## Search among films with (0001) faces for a target electron affinity

Which of 13 films with (0001) faces has an electron affinity of 2.15 eV, within 0.10 eV? I calculated the electron affinity with LDA in CP2K, one candidate at a time. I had relaxed the crystal structures with PBE before these calculations. Values of the band gap from earlier calculations are available for all candidates. They are listed here.

| candidate | crystal structure | film | band gap (eV) |
|---|---|---|---|
| TiZnO3(0001) | R-3 | 18.8 Å | 3.02 |
| Y2O3(0001) | R-3c | 10.1 Å | 2.52 |
| Ge3N4(0001) | P6_3/m | 4.7 Å | 0.28 |
| ScInO3(0001) | R-3 | 9.7 Å | 2.67 |
| Ti3Se4(0001) | P6_3/m | 5.3 Å | 0.17 |
| Al2O3(0001) | R-3c | 8.7 Å | 4.73 |
| Cu3AgO2(0001) | R-3m | 6.2 Å | 0.96 |
| In2O3(0001) | R-3c | 4.9 Å | 1.07 |
| Si3N4(0001) | – | 7 Å, N at the surface | 1.83 |
| Si15Sb2N18(0001) | – | 7 Å, Sb at the surface | 1.48 |
| Si15As2N18(0001) | – | 7 Å, As at the surface | 1.21 |
| Si15P2N18(0001) | – | 7 Å, P at the surface | 1.36 |
| La2O3(0001) | P-3m1 | 18.5 Å | 3.84 |

I relied on a trend seen in earlier results for films with (0001) faces: where the band gap is larger, the electron affinity mostly falls. My first calculation was for Si15Sb2N18(0001). The result is 4.03 eV. That is too high, so I turned next to a crystal with a larger band gap: La2O3(0001), whose band gap is 3.84 eV. It gives 2.08 eV. This crystal meets the target of 2.15 eV, and I ended the search here.